We look for the share of Hf replaced by Zr at which Hf4Nb2C3N3 (Pm) has a lattice parameter b of 3.251 Å. A deviation of up to 0.001 Å is accepted. Each run is a PET-OMat-S calculation with UPET 0.3.1. The list of possible settings is fixed: 0, 25, 50, 75 and 100 %. Runs at other settings are not possible.

The first run, at 75 %, gives 3.244 Å.

The value is below the target. To find the direction, a second run is made at 100 %. The result is 3.251 Å. This matches 3.251 Å within the tolerance. No further runs are needed.